Using Quantum ESPRESSO 7.5 and PBEsol, we sought the biaxial strain in the (001) plane at which the maximum atomic spin moment of LaMnO3 (Pnma) comes to 3.190 μB, with a tolerance of 0.007 μB. We can run at -1.6, -0.8, 0, +0.8 and +1.6 % and at no other setting.

The run at 0 % comes first and gives 3.125 μB. This falls short of the target, but a single run cannot show the direction. At +1.6 %, the second run yields 3.206 μB. The target lies between the results at 0 % and +1.6 %, so the next run is at +0.8 %. It gives 3.170 μB. Neither +0.8 % nor +1.6 %, which are neighbours among the available settings, gives a result within tolerance, although 3.190 μB lies between the two. The nearest result is 3.206 μB, from +1.6 %. Interpolating linearly gives about +1.24 %.